In this part we want to find which of 10 crystals that contain lithium has a longitudinal speed of sound of 5.44 km/s, within 0.10 km/s. The longitudinal speed of sound is calculated for one candidate at a time with r2SCAN in GPAW 26.7.0.

The table below lists the mean nearest-neighbour distance of each candidate, taken from earlier calculations.

| candidate | structure | mean nearest-neighbour distance (Å) |
|---|---|---|
| Na3LiH4 | Pm-3m | 2.32 |
| LiGaSi | half-Heusler | 2.55 |
| Li2Zn2SbP | P-4m2 | 2.56 |
| Ca2LiIn | Heusler | 3.34 |
| LiLaCdP2 | Pmmm | 2.65 |
| Li2Se | antifluorite | 2.60 |
| Ca2LiTl | Heusler | 3.33 |
| LiBr | NiAs type | 2.75 |
| LiGa3 | Cu3Au type | 2.84 |
| Ca2LiGa | Heusler | 3.24 |

Earlier results for crystals that contain lithium show that those with a larger mean nearest-neighbour distance mostly have a lower longitudinal speed of sound. We used this to guide which candidate to try. The first candidate is Na3LiH4, and its longitudinal speed of sound comes out as 6.74 km/s. This is higher than we want, so we went to LiGa3, whose mean nearest-neighbour distance of 2.84 Å is larger. We get 4.05 km/s. A straight line through the last two results puts the target at a mean nearest-neighbour distance of about 2.57 Å. Of the candidates left, Li2Zn2SbP comes nearest (2.56 Å), and it gives 4.91 km/s. This is too low, so next we tried a crystal with a smaller mean nearest-neighbour distance: LiGaSi, whose mean nearest-neighbour distance is 2.55 Å. It gives 6.26 km/s. We made four runs in total and did not find the crystal we were after. From what we have seen so far, and following the rule that guided the search, its mean nearest-neighbour distance should be somewhere between 2.55 Å and 2.56 Å. Unfortunately, no candidate we have not tried yet lies between those two values. The best we managed was 4.91 km/s, for Li2Zn2SbP.